Among 9 crystals of space group R-3m that contain molybdenum, one with a lattice parameter c of 13.9539 Å, within 0.0700 Å, was sought. Candidates were calculated one after another with optB88-vdW, using SIESTA 5.4.2.

For all candidates, the mean atomic mass was known beforehand:

```
candidate  mean atomic mass (u)
ZrMoN2                    53.80
Nb2Mo3                    94.73
CrMoN2                    43.99
RuMoN2                    56.26
Ti2Mo3                    76.72
Ta2Mo3                   129.95
NbMoN2                    54.22
VMoN2                     43.73
TiMo                      71.91
```

The search was guided by a trend seen earlier for crystals of space group R-3m that contain molybdenum: where the mean atomic mass was higher, the lattice parameter c was mostly smaller.

For the first candidate, ZrMoN2, the result was 15.0600 Å. The value lay above the target, so Ti2Mo3, with a higher mean atomic mass (76.72 u), followed. It gave 13.9578 Å. This crystal matched the target of 13.9539 Å, and the search was ended after two runs.